Search among crystals of two elements for a target minimum optical phonon frequency

Which of 13 crystals of two elements has a minimum optical phonon frequency of 61.2 cm⁻¹, within 7.0 cm⁻¹? Candidates were calculated one at a time with PBEsol in SIESTA.

Earlier calculations had already given the volume per atom of every candidate. These values are listed below.

```
candidate     structure  volume per atom (Å³)
CuRu               R-3m                12.614
TlSe             I4/mcm                28.108
LaGa2            P6/mmm                23.259
Si3Pb             P-4m2                24.474
BN             wurtzite                 5.942
AgRu            WC type                15.027
Fe2Ni      antifluorite                13.003
CaSi2              R-3m                21.953
CdTe             P6_3mc                33.855
Zn4Ni            I4/mmm                15.567
NbP              I4_1md                15.626
AlAs           wurtzite                23.180
LiPb            WC type                23.329
```

The candidates were ordered using earlier results for crystals of two elements: in those, a larger volume per atom mostly meant a lower minimum optical phonon frequency.

The first candidate was CdTe, with a minimum optical phonon frequency of 19.6 cm⁻¹. Too low, so the search moved to a smaller volume per atom, choosing Si3Pb at 24.474 Å³. It gave 74.0 cm⁻¹. From the last two results, a linear estimate placed the target near a volume per atom of 26.681 Å³. The candidate closest to this, TlSe with 28.108 Å³, gave 22.5 cm⁻¹. Search stopped after three runs. The results and the guiding rule placed the volume per atom of the wanted crystal between 24.474 Å³ and 28.108 Å³. No candidate left untried had a volume per atom in that interval. Closest result: Si3Pb, with 74.0 cm⁻¹.